At which biaxial strain in the (0001) plane does the band gap of MoS2 (P6_3/mmc) come to 0.758 eV, within 0.006 eV? We answer this with PBE+D3(BJ) runs in VASP. The setup allows runs at -1, 0, +1 and +2 % and at no other settings.

The run at 0 % gives 0.780 eV. That is too high, and one run does not show which way to go. A second run at +1 % gives 0.758 eV. This is within the tolerance, so the search stops here.